# Search over biaxial strain in the (0001) plane for a target mean nearest-neighbour distance of LiNbNCl (P-6m2)

Target: a mean nearest-neighbour distance of 2.258 Å for LiNbNCl (P-6m2), within 0.001 Å. Parameter: biaxial strain in the (0001) plane. Method: PBE+D3(BJ) in VASP. Runs are limited to 0, +0.8, +1.6 and +2.4 %.

At 0 %, the calculated value is 2.237 Å. Stretching a crystal usually moves its atoms apart, and the value so far is too low. The next run accordingly uses +0.8 % and yields 2.244 Å. A straight line through the last two runs reaches the target at about +2.40 %. The nearest available setting is +2.4 %, which gives 2.257 Å. Result: +2.4 %, with 2.257 Å. The target of 2.258 Å is met after three runs.

The runs described above are listed below in the order in which they were performed.

```
strain (%)  mean nearest-neighbour distance (Å)
0                                         2.237
0.8                                       2.244
2.4                                       2.257
```